### Selecting among zinc-doped crystals by substitution energy

The task is to find which of 13 zinc-doped crystals has a substitution energy of 2.77 eV, within 0.20 eV. The substitution energy is calculated for one candidate at a time with PBE in VASP 6.6.1. The table below collects the distance to the site's neighbours of all candidates, as obtained in earlier calculations.

| candidate | crystal structure | defect | mean distance to neighbours (Å) |
|---|---|---|---|
| AlAuO2 | P6_3/mmc | Zn-doped, cell of 32 atoms | 2.07 |
| LuInCu2 | Heusler | Zn-doped, cell of 32 atoms | 2.74 |
| Mg2CuAgSb2 | R3m | Zn-doped, cell of 24 atoms | 2.84 |
| Fe4Co3Ni | Im-3m | Zn-doped, cell of 32 atoms | 2.50 |
| Li2HfWO6 | R3 | Zn-doped, cell of 40 atoms | 1.99 |
| AlB4PN4 | R3m | Zn-doped, cell of 40 atoms | 1.83 |
| ScAlN2 | R-3m | Zn-doped, cell of 32 atoms | 2.20 |
| CaLu2S4 | spinel | Zn-doped, cell of 28 atoms | 2.46 |
| FeCoNi | I4mm | Zn-doped, cell of 27 atoms | 2.55 |
| Al3PN2 | P3m1 | Zn-doped, cell of 36 atoms | 2.14 |
| TiAlGa | I-4m2 | Zn-doped, cell of 24 atoms | 2.80 |
| Cu3Pt | Cu3Au type | Zn-doped, cell of 32 atoms | 2.62 |
| AlGa4InSb6 | P3m1 | Zn-doped, cell of 36 atoms | 2.67 |

The choice of candidate follows a trend from earlier results for zinc-doped crystals: where the distance to the site's neighbours is larger, the substitution energy is mostly lower. The search starts with Zn-doped LuInCu2, which gives 0.43 eV. The result is too low, so the next candidate has a smaller distance to the site's neighbours: Zn-doped Al3PN2, with 2.14 Å. It gives 1.12 eV. Since the value is below the target, a crystal with a smaller distance to the site's neighbours is chosen next. This is Zn-doped AlB4PN4, at 1.83 Å, and it gives 3.63 eV. The last two results define a straight line that meets the target at a distance to the site's neighbours of about 1.94 Å. The nearest remaining candidate, Zn-doped Li2HfWO6 at 1.99 Å, yields 2.77 eV. The result is close enough to the target, and the search stops at this crystal.